Among 14 crystals that contain bromine, we looked for a crystal whose density of states near the Fermi level came to 0.616 states/eV per atom, to within 0.020 states/eV per atom, running PBE in CP2K 2026.2 for one candidate at a time. All the crystal structures had been relaxed beforehand with PBEsol, and those were the structures the calculations used. This was the mean atomic mass we already knew for each candidate:

```json
[
  {"candidate": "MgNbPBr", "structure": "Pmm2", "mean atomic mass (u)": 57.0},
  {"candidate": "Tl2OsBr3Cl3", "structure": "Fmm2", "mean atomic mass (u)": 105.0},
  {"candidate": "CaTiAsBr", "structure": "Pmm2", "mean atomic mass (u)": 60.7},
  {"candidate": "Cs2OsBr3Cl3", "structure": "Fmm2", "mean atomic mass (u)": 89.1},
  {"candidate": "RbLiCuBr4", "structure": "I-4m2", "mean atomic mass (u)": 67.9},
  {"candidate": "Fe2AsBr", "structure": "P-6m2", "mean atomic mass (u)": 66.6},
  {"candidate": "ZnCoAsBr", "structure": "R3m", "mean atomic mass (u)": 69.8},
  {"candidate": "Cd2AsBr", "structure": "P3m1", "mean atomic mass (u)": 94.9},
  {"candidate": "SrTaP2Br", "structure": "Ima2", "mean atomic mass (u)": 82.1},
  {"candidate": "TlSbPBr", "structure": "R3m", "mean atomic mass (u)": 109.3},
  {"candidate": "Cs2InAuBr6", "structure": "P4/mmm", "mean atomic mass (u)": 105.7},
  {"candidate": "Na2OsBr3Cl3", "structure": "Fmm2", "mean atomic mass (u)": 64.7},
  {"candidate": "Rb2GaAuBr6", "structure": "Fm-3m", "mean atomic mass (u)": 91.7},
  {"candidate": "RbCuAgBr4", "structure": "I-4m2", "mean atomic mass (u)": 82.4}
]
```

We relied on a trend from earlier results for crystals that contain bromine: a higher mean atomic mass mostly came with a lower density of states near the Fermi level. Our first calculation was for SrTaP2Br and gave a density of states near the Fermi level of 0.228 states/eV per atom. To bring the value up, the next pick had a lower mean atomic mass. It was MgNbPBr, whose mean atomic mass was 57.0 u, and the result was 0.610 states/eV per atom. So this crystal was the one, and the search ended.